Sought: the share of N replaced by S that gives WMoN2 (Pmm2) a lattice parameter a of 2.886 Å, within 0.004 Å. All runs were made with PET-OMat-S in UPET 0.3.1. No settings other than 0, 6.25, 12.5 and 25 % were considered in the calculations.

At 25 %, the first run yields 2.931 Å. A value that was too high was obtained in the first run, which used one of the two extreme settings. The remaining candidates all lay on one side, and 12.5 % was taken next. The result was 2.912 Å.

Continuing in the same direction, a run at 6.25 % is made, as the last step fell short. It yields 2.885 Å. The target 2.886 Å is thereby reached within the tolerance, and no further runs were made. From an interpolation between the runs, exactly 2.886 Å is expected at about 6.48 %.

All runs described above are listed in the table below, in the order in which they were carried out.

\begin{tabular}{lr}
\hline
share replaced (\%) & a (Å) \\
\hline
25 & 2.931 \\
12.5 & 2.912 \\
6.25 & 2.885 \\
\hline
\end{tabular}